To identify which of 11 silver-doped crystals that contain oxygen reaches a change in volume per atom of 3.966 %, within 0.200 %, the candidates are calculated in turn with r2SCAN in VASP 6.6.1.

Values of the distance to the site's neighbours, obtained in earlier calculations, are given for each candidate in the following table.

```
candidate	crystal structure	defect	mean distance to neighbours (Å)
TiO2	I4_1/amd	Ag-doped, cell of 30 atoms	2.046
ZnSnO3	R3c	Ag-doped, cell of 40 atoms	2.184
NaFeO2	C2/m	Ag-doped, cell of 32 atoms	2.417
MgCr2O4	I4_1/amd	Ag-doped, cell of 28 atoms	2.139
Ba6Ni5O15	R32	Ag-doped, cell of 26 atoms	2.171
TiSnO3	P4mm	Ag-doped, cell of 30 atoms	2.566
Na2SO4	Fddd	Ag-doped, cell of 28 atoms	2.499
Sr2MgSO6	Fm-3m	Ag-doped, cell of 40 atoms	2.206
Si3SnO8	Cmmm	Ag-doped, cell of 24 atoms	2.032
ZnCdO2	R3m	Ag-doped, cell of 28 atoms	2.203
NaBiO3	R-3	Ag-doped, cell of 30 atoms	2.458
```

It is known from earlier results for silver-doped crystals that contain oxygen that the change in volume per atom is mostly smaller when the distance to the site's neighbours is larger. The search is directed accordingly. The search starts with Ag-doped NaBiO3, giving 0.593 %. This is too low, so a crystal with a smaller distance to the site's neighbours is taken next: Ag-doped Sr2MgSO6, with 2.206 Å. It gives 3.869 %. This crystal matches the target of 3.966 %, and the search is stopped.